The density of Ga2O3 (R-3c) depends on the biaxial strain in the (0001) plane, and the task is to find the setting at which it equals 6.61 g/cm³ within 0.02 g/cm³. All calculations use PBEsol in the unnamed plane-wave code. The calculations are possible at the settings -2.4, -1.2, 0, +1.2 and +2.4 % and at no others.

The first calculation, at 0 %, gives 6.41 g/cm³.

So far the value is too low. Since stretching a crystal usually lowers its density, the next setting should lie on the side that corrects this, and -2.4 % was chosen. It gave 6.61 g/cm³.

With this result the target of 6.61 g/cm³ is met within the tolerance, and the search ends.